The aim is to find, among 8 crystals that contain nitrogen, a crystal whose effective hole mass is 0.20 mₑ within 0.02 mₑ. We calculate one candidate after another, using PBEsol+D3(BJ) in GPAW. Before starting, we gather the band gaps of the candidates from earlier calculations, as shown in the table below.

```
candidate             band gap (eV)
ZnSiN2 (R3m)                   0.78
AlGa2B3As3N3 (P-62m)           0.45
GaN (wurtzite)                 1.84
Al2GaN3 (Cmc2_1)               3.37
B4PN3 (P-6m2)                  0.41
Al5GaN6 (P31m)                 3.75
AlGa2N3 (Cmc2_1)               2.63
Al2GaB3As3N3 (P-62m)           0.44
```

For crystals that contain nitrogen, earlier results suggest that the effective hole mass is mostly larger where the band gap is larger. We let this guide the search.

Starting with Al5GaN6, we get 0.64 mₑ. The result is above the target, so we pick a crystal with a smaller band gap. ZnSiN2, at 0.78 eV, gives 0.60 mₑ. That is too high, so next comes a crystal with a smaller band gap: B4PN3, whose band gap is 0.41 eV. It gives 0.09 mₑ. From the last two results, a straight line reaches the target at a band gap of about 0.49 eV. We take AlGa2B3As3N3 (0.45 eV), the nearest remaining candidate, and get 0.19 mₑ. So this is the crystal in question, and no further candidates need to be checked.